Using the unnamed code with r2SCAN, we look for the biaxial strain in its plane at which the band gap of Bi2TeSeS (single layer) comes to 1.65 eV, to within 0.01 eV. At settings other than -1.5, -0.75, 0, +0.75 and +1.5 %, no runs can be done.

At 0 %, the first run gives 1.57 eV. One point cannot show which way raises the value, so a second run is made at +1.5 %: 1.48 eV. Drawing a straight line through the last two points puts the target near -1.33 %, so -1.5 % comes next and gives 1.65 eV. This falls within the tolerance, so the search for 1.65 eV ends with three runs.

For reference, every run from the steps above is collected here, in order.

| strain (%) | band gap (eV) |
|---|---|
| 0 | 1.57 |
| 1.5 | 1.48 |
| -1.5 | 1.65 |